# Selecting from crystals that contain indium by formation energy

The task is to find, among 12 crystals that contain indium, one whose formation energy is -2.15 eV/atom within 0.08 eV/atom. Calculations use PBE in Quantum ESPRESSO 7.5, one crystal at a time. For each candidate, the volume per atom from earlier calculations is as follows.

| candidate | structure | volume per atom (Å³) |
|---|---|---|
| LaIn3B4O12 | R32 | 11.9 |
| Al2Ga3InP3N3 | P31m | 16.3 |
| In8AgAu | C222 | 26.0 |
| In4SbAsP2 | Cm | 29.5 |
| AlInO3 | Cm | 11.7 |
| Sc3GaIn2N6 | C2/m | 11.8 |
| Na7InO4 | Cmmm | 17.9 |
| ZrHfIn3Au3 | Fmm2 | 20.4 |
| Al3Ga4InO12 | R3 | 9.9 |
| YScInN3 | P3m1 | 13.1 |
| YSc2InN4 | I4/mmm | 12.8 |
| InAg | R-3m | 21.5 |

Among crystals that contain indium, a larger volume per atom has mostly gone with a higher formation energy in earlier results, and the choice follows this.

For In4SbAsP2, the first candidate, the result is -0.18 eV/atom. The result exceeds the target, so the search moves to a smaller volume per atom: Al2Ga3InP3N3 (16.3 Å³) yields -0.40 eV/atom. That is too high, so a crystal with a smaller volume per atom is next: Al3Ga4InO12, at 9.9 Å³. It gives -2.16 eV/atom. This is the crystal that was sought, and the search ends.